I look among 10 crystals of space group P-6m2 for one with a maximum atomic spin moment of 1.65 μB, within 0.20 μB. Each candidate is calculated separately with r2SCAN in the unnamed code. Earlier calculations give the mean nearest-neighbour distance for each candidate, as listed here.

| candidate | mean nearest-neighbour distance (Å) |
|---|---|
| MgCuO2 | 2.02 |
| Fe3Mo3Sn2 | 2.62 |
| In3Co4Au | 2.58 |
| CoPdRu2Si2 | 2.41 |
| NbVC2 | 2.08 |
| V3Fe3Sn2 | 2.55 |
| EuAlGe | 2.75 |
| Eu3BiP | 2.98 |
| VTl2CS | 2.49 |
| NiAu2Pt | 2.71 |

Among crystals of space group P-6m2, earlier results show that a larger mean nearest-neighbour distance mostly comes with a larger maximum atomic spin moment. So I use the mean nearest-neighbour distance to decide which candidate to try.

The first candidate is V3Fe3Sn2, and its maximum atomic spin moment comes out as 2.56 μB.

I need a lower value, so I go to a crystal with a smaller mean nearest-neighbour distance. For CoPdRu2Si2, with 2.41 Å, I get 1.09 μB.

The last two results, joined by a straight line, point to a mean nearest-neighbour distance of about 2.46 Å. I pick VTl2CS, the nearest remaining candidate with 2.49 Å, which gives 1.13 μB.

After three runs, I have not found the crystal I am looking for. The results so far and the rule that guided the search put its mean nearest-neighbour distance between 2.49 Å and 2.55 Å, but none of the candidates I have not yet tried falls in that range. The closest result was for VTl2CS, at 1.13 μB.